To locate the biaxial strain in the (010) plane giving a density of 5.62 g/cm³ (within 0.01 g/cm³) for SiGe3O8 (P2/m), a series of PBEsol calculations was run in GPAW. The grid of settings comprised 0, +0.8, +1.6 and +2.4 % only.

A first calculation was made at 0 % and gave 5.69 g/cm³. The run so far had given a value that was too high. The next setting, +1.6 %, was taken on the side indicated because stretching a crystal usually lowers its density. It yielded 5.56 g/cm³.

A linear estimate from the last two runs placed the target near +0.86 %, so the next run was made at +0.8 %, the closest available setting. It gave 5.63 g/cm³. The result met the target of 5.62 g/cm³ within the tolerance, so no further runs were made.